**Searching among films with (11-20) faces that contain gold for a chosen density of states near the Fermi level**

To find a crystal among 13 films with (11-20) faces that contain gold whose density of states near the Fermi level is 0.312 states/eV per atom, within 0.020 states/eV per atom, we run PBE calculations in GPAW 26.7.0 for one candidate at a time. The following table gives the mean nearest-neighbour distance of the candidates, as found in earlier calculations.

```
candidate          crystal structure                    film  mean nearest-neighbour distance (Å)
AuSbTe2(11-20)                   R3m                   8.3 Å                                2.741
LiAuSn(11-20)               P6_3/mmc                   7.1 Å                                2.803
CoAuAs2(11-20)                 P-3m1                   3.8 Å                                2.386
YAuGe(11-20)                  P6_3mc                   6.7 Å                                2.776
AuGe2SbTe5(11-20)               P3m1                   8.5 Å                                2.757
Ni2Au5Pd3(11-20)                   –  7 Å, Ni at the surface                                2.657
InCuAuSb(11-20)                 P3m1                   6.5 Å                                2.658
AgAu(11-20)                     R-3m                   7.3 Å                                2.868
ScAuGe(11-20)                 P6_3mc                   4.4 Å                                2.715
AuPd(11-20)                        –  7 Å, Pd at the surface                                2.782
Ag2Au5Pd3(11-20)                   –  7 Å, Ag at the surface                                2.841
InAgAu3(11-20)                  P3m1                   4.6 Å                                2.814
FeAuSe2(11-20)                   R3m                   4.1 Å                                2.427
```

Earlier results for films with (11-20) faces that contain gold show that those with a larger mean nearest-neighbour distance mostly have a lower density of states near the Fermi level. This guides the choice of the next candidate.

We begin with AuPd(11-20), which gives 0.775 states/eV per atom. This is too high, so we turn to a crystal with a larger mean nearest-neighbour distance: AgAu(11-20), with 2.868 Å. It gives 0.314 states/eV per atom. That settles the search: this crystal is the one that was looked for.